**Searching films with (111) faces for a target ionisation energy**

This search goes through 13 films with (111) faces looking for an ionisation energy of 4.64 eV within 0.10 eV. The ionisation energy of each candidate comes from a separate PBEsol calculation in Quantum ESPRESSO.

Here is the mean nearest-neighbour distance for each candidate, as found in earlier calculations.

```
candidate      crystal structure                     film  mean nearest-neighbour distance (Å)
Cs2SnCl6(111)              Fm-3m                   17.9 Å                               2.7084
MoO2(111)                      –    8 Å, O at the surface                               2.0962
CaICl(111)                     –    8 Å, I at the surface                               2.9625
Ag8SO3(111)                    –   11 Å, S at the surface                               2.0822
CaCl2(111)              fluorite                    3.8 Å                               2.9039
BaCl2(111)              fluorite                   12.5 Å                               3.1198
CaBrCl(111)                    –   8 Å, Br at the surface                               2.8960
Na3AgO2(111)                   –  13 Å, Ag at the surface                               2.3865
Li8Ag2O5(111)                  –  13 Å, Ag at the surface                               2.0109
SrF2(111)               fluorite                    9.9 Å                               2.4728
Rb2SnBr6(111)              Fm-3m                   12.3 Å                               2.8391
CdF2(111)               fluorite                   12.5 Å                               2.3350
PbF2(111)               fluorite                   13.6 Å                               2.4689
```

Previous results for films with (111) faces show ionisation energy mostly increasing with mean nearest-neighbour distance, so the candidates are chosen with that in mind. The first candidate is Ag8SO3(111), and its ionisation energy comes out at 5.20 eV. That is too high, so we move to a crystal with a smaller mean nearest-neighbour distance: Li8Ag2O5(111), at 2.0109 Å. It gives 4.71 eV. The result lies within the tolerance, which makes this crystal the answer.